We look for the strain along [001] under uniaxial stress that gives SnPb4Se5 (I4/mmm) a transverse strain of −0.108 %, to within 0.010 %. Each run is a PBE calculation in VASP 6.6.1. For this search, the available settings are -1.6, -0.8, +0.8 and +1.6 %. Values in between cannot be calculated.

Run one is at −1.6 %. It yields 0.150 %. Our value is too high. Because a crystal that is stretched in one direction usually shrinks across it, the search moves toward +0.8 %. That run gives −0.074 %.

Still short of the target. Going further, to +1.6 %, gives −0.148 %. No setting meets the tolerance. The target of −0.108 % lies between the results for +0.8 % and +1.6 %, which are neighbours. Neither is close enough. The closest is +0.8 %, with −0.074 %. A straight line between the two results reaches the target at about +1.17 %.

Here are the runs, in the order in which they were carried out.

```
strain (%),transverse strain (%)
-1.6,0.150
0.8,-0.074
1.6,-0.148
```